### Solving for biaxial strain in the (001) plane: the band gap of ZrSn2Pb3O9 (Pmm2)

We look for the biaxial strain in the (001) plane that brings the band gap of ZrSn2Pb3O9 (Pmm2) to 3.076 eV within 0.005 eV, using HSE06@PBE in GPAW. The structures come from a prior relaxation with r2SCAN. The set of possible settings consists of -0.5, 0, +0.5 and +1 % and nothing in between.

We start at 0 % and obtain 3.114 eV.

This exceeds the target, and one point cannot tell the direction. A second run at +0.5 % gives 3.078 eV. We accept this result, since it falls within the tolerance around the target 3.076 eV. The search ends after two runs.